At what biaxial strain in the (001) plane does the band gap of Y2ScInN4 (P2/m) reach 0.65 eV, within 0.01 eV? We answer this with calculations using PBEsol in Quantum ESPRESSO 7.5. Only the following settings are available for runs: -2.4, -1.6, -0.8 and 0 %.

A first calculation at -0.8 % yields 0.69 eV. Too high, but a single point says nothing about the slope. We therefore run at -1.6 %, which gives 0.65 eV. Since this is within the tolerance, the search is finished after two runs.